Strain along the line at right angles to a shortest lattice vector under uniaxial stress required for a target minimum direct gap of W2SeS3 (single layer)

Calculations with r2SCAN in VASP 6.6.1 determine the strain along the line at right angles to a shortest lattice vector under uniaxial stress at which the minimum direct gap of W2SeS3 (single layer) comes to 2.000 eV, within 0.004 eV. Structures had been relaxed with PBEsol before these calculations. Calculations are available only at -1, -0.5, 0, +0.5 and +1 %.

A first run at 0 % yields 1.988 eV.
Too low. One run gives no direction, so a second is made at +1 %: 1.938 eV.
The last step moved away from the target, so −0.5 %, on the other side, comes next: 2.007 eV.
Between the neighbouring settings −0.5 % and 0 %, the results pass the target 2.000 eV without either coming within the tolerance. Setting −0.5 % comes closest, with 2.007 eV. By linear interpolation the target would be reached at about −0.32 %.